For AgBiSe2 (R-3m), find the share of Se replaced by S that gives a volume per atom of 24.2 Å³, to within 0.1 Å³. You compute each setting with r2SCAN+D4 in the unnamed code. You can run the calculation only at 0, 12.5, 50, 75 and 100 %.

The first run, at 0 %, gives 24.5 Å³. The first value is too high, and the setting behind it already lies at the edge of the range. The remaining candidates all lie on one side, and 12.5 % comes next. It yields 24.2 Å³. That meets the target within the tolerance. The search ends here, after two runs.